On the share of B replaced by Al required for a given mean nearest-neighbour distance of B2AsP (P-4m2)

To find the share of B replaced by Al at which B2AsP (P-4m2) has a mean nearest-neighbour distance of 1.980 Å (within 0.020 Å), I ran a series of PBEsol calculations in the unnamed plane-wave code. No settings other than 0, 25, 75 and 100 % can be used for the runs.

At 75 %, the calculation gives 2.173 Å.

That is too high, and a single run does not show which way to go, so the next run was at 0 %. It gave 1.994 Å.

That is close enough to the target of 1.980 Å, and the search concludes after two runs.